Runs with PBE in SIESTA 5.4.2 are used to find the share of Zr replaced by Hf that brings the lattice parameter c of BaZr2SnO6 (Pmm2) to 4.2263 Å, within 0.0030 Å. The choice is limited to 0, 25, 50, 75 and 100 %, since runs are possible only there.

At 100 %, the first run gives 4.2121 Å.

Too low at the end of the range: the first run leaves only one side to search. Running 75 % next gives 4.2257 Å.

This meets the target of 4.2263 Å within the tolerance after two runs.